At which biaxial strain in the (0001) plane does the volume per atom of Li4GaIn3Se8 (R3m) come to 26.643 Å³, to within 0.030 Å³? Calculations with PBE in GPAW 26.7.0 are used to answer this. Calculations are available only at the following settings: -0.5, 0, +0.5 and +1 %.

The search begins at 0 %, where the result is 26.322 Å³. So far the result is too low. It is known that stretching a crystal usually gives it more volume. The search therefore moves to +0.5 %, which yields 26.492 Å³.

The straight line defined by the last two runs meets the target at approximately +0.94 %. The next run is therefore made at +1 %, the nearest available setting, giving 26.661 Å³. With this result inside the tolerance, the search is complete after three runs.